**Matching a target volume per atom within crystals that contain niobium**

A volume per atom of 16.43 Å³, within 0.10 Å³, is sought among 8 crystals that contain niobium. The volume per atom of each candidate is obtained separately from a PET-MAD-S 1.6 calculation in UPET.

The candidates are listed below together with their known mean atomic mass.

| candidate | structure | mean atomic mass (u) |
|---|---|---|
| NbMoN2 | P-6m2 | 54 |
| TaNbPd2 | Pccm | 122 |
| NbVC2 | P4/mmm | 42 |
| ZrNb5N6 | P-6m2 | 53 |
| NbWSi4 | I4_1/amd | 65 |
| NbV2N3 | P-6m2 | 39 |
| Zr2HfTiNb2N6 | Amm2 | 57 |
| NbRuC | P-62m | 69 |

Within crystals that contain niobium, previous results suggest that a higher mean atomic mass usually comes with a larger volume per atom, so the mean atomic mass serves as a guide. The calculation for NbVC2, the first candidate, yields a volume per atom of 10.30 Å³. To bring the result up, a crystal with a higher mean atomic mass is needed, and TaNbPd2, with a mean atomic mass of 122 u, gives 16.48 Å³. With this the result falls inside the tolerance, which identifies the crystal that was looked for.